Search for the strain along [001] under uniaxial stress that gives BaF2 (fluorite) the wanted volume per atom

Using SIESTA with vdW-DF, a series of runs for BaF2 (fluorite) was made to locate the strain along [001] under uniaxial stress that gives a volume per atom of 20.52 Å³ to within 0.02 Å³. At -2.4, -1.2, 0, +1.2 and +2.4 %, and at no other setting, runs could be performed.

The first run, at 0 %, gives 20.43 Å³. The value obtained so far is too low. Since stretching a crystal usually gives it more volume, the next run uses +2.4 %, which gives 20.61 Å³.

A linear estimate from the last two points puts the target near +1.2 %, so the next run is at +1.2 %, the closest available setting. It yields 20.52 Å³. This lies within the tolerance, so the search ends here.